Our task is to locate the biaxial strain in the (001) plane that brings the density of In3As2P (I-4m2) to 5.24 g/cm³, within 0.01 g/cm³, by means of PBEsol calculations in GPAW. Only the settings -1.5, 0, +1.5 and +3 % may be used for runs. Intermediate values are not accessible.

The calculation at +1.5 %, our starting point, gives 5.30 g/cm³. Because stretching a crystal usually lowers its density, a result that is too high tells us on which side of the current setting to look. The next run uses +3 % and yields 5.24 g/cm³. This agrees with the target within the tolerance, and the search concludes.